The band gap of crystals that contain oxygen and the search for a match

Among 11 crystals that contain oxygen, we seek one whose band gap is 1.87 eV, within 0.20 eV. Calculations with PBE in VASP check the candidates one at a time.

The mean nearest-neighbour distance of every candidate is already known from earlier calculations. Here they are.

\begin{tabular}{lrr}
\hline
candidate & structure & mean nearest-neighbour distance (Å) \\
\hline
LiTaO3 & C2/c & 1.9745 \\
GaInP6O18 & P1 & 1.5645 \\
RbTlBi2O4 & C2 & 2.2847 \\
La2LuAlO6 & P3m1 & 2.1843 \\
Hf3TiO8 & Amm2 & 2.0025 \\
HfGeO4 & Pnc2 & 1.8936 \\
ErNbO4 & Cmmm & 2.0331 \\
BeAg4O6 & R-3m & 1.9768 \\
ScInCu2O4 & P-3m1 & 1.9275 \\
Ca9GeSn2O3 & P-3m1 & 2.6034 \\
Li3Ta2NbO9 & P-3m1 & 2.0554 \\
\hline
\end{tabular}

Earlier results give a useful hint, at least for crystals that contain oxygen. The mean nearest-neighbour distances and band gaps mostly move in opposite directions. So a candidate with a larger mean nearest-neighbour distance likely has a smaller band gap. We start with La2LuAlO6. The result is 2.47 eV. To bring the value down, we need a larger mean nearest-neighbour distance. RbTlBi2O4 has 2.2847 Å and gives 1.96 eV. That matches the target of 1.87 eV. The search ends here, after two runs.